**Determination of the pressure at which CuSbF4 (Cmmm) attains a specified mean nearest-neighbour distance**

Calculations with PBEsol in GPAW are used to establish the pressure that gives CuSbF4 (Cmmm) a mean nearest-neighbour distance of 2.0291 Å, to within 0.0060 Å. Only the settings 0, 4, 6 and 8 GPa can be used for runs.

The initial run is carried out at 0 GPa and gives 2.1483 Å.

The current value being too high, the next setting is taken on the side indicated by the fact that pressure usually brings the atoms closer together. At 6 GPa, 2.0476 Å is found.

A linear estimate from the last two results places the target near 7.1 GPa. The closest setting available is 8 GPa, which yields 2.0296 Å.

With this result inside the tolerance, the search is complete after three runs.

All runs are summarised in the following table, in chronological order.

```
pressure (GPa)  mean nearest-neighbour distance (Å)
0                                            2.1483
6                                            2.0476
8                                            2.0296
```